Identification of a crystal of prescribed band gap among crystals of space group Imm2

For 11 crystals of space group Imm2, the band gap is computed one by one with r2SCAN+D4 using VASP, until a value of 0.657 eV within 0.070 eV is found. The geometries used here had been relaxed with r2SCAN.

For each candidate, the mean atomic mass is available in advance, as shown below.

```
candidate   mean atomic mass (u)
Al2GaBi3                  125.10
Ga2In3As5                  85.85
Ga3Sb2As                   87.94
AlGa4As4P                  63.65
AlGaCu2O4                  35.97
Mg2Zn2CdO5                 37.18
Ga2In3P5                   63.88
AlGa2As3                   65.20
Zn5Te2Se3                  81.90
Ga3As2N                    62.17
AlIn2SbP2                  73.39
```

In earlier results for crystals of space group Imm2, the mean atomic mass and the band gap mostly change in opposite directions: a higher mean atomic mass is accompanied by a smaller band gap. The choice of candidates follows this trend.

For Mg2Zn2CdO5, the first candidate, a band gap of 1.648 eV is calculated.

The value exceeds the target. Next, AlIn2SbP2 is chosen for its higher mean atomic mass (73.39 u), and 0.689 eV is obtained.

The target, 0.657 eV, is met by this crystal, which is therefore the one sought.